# Biaxial strain in the (100) plane needed for a given density in CuAuSn8 (C222)

Which biaxial strain in the (100) plane gives CuAuSn8 (C222) a density of 8.01 g/cm³, within 0.01 g/cm³? Runs with SevenNet-l3i5 in SevenNet settle it. Runs are possible only at the following settings: -3.6, -2.4, -1.2 and 0 %.

At 0 % the result is 7.89 g/cm³. The current value is too low. It is known that stretching a crystal usually lowers its density. This points to −2.4 %, and the run there gives 8.01 g/cm³. This meets the target of 8.01 g/cm³ within the tolerance, and the search ends after two runs.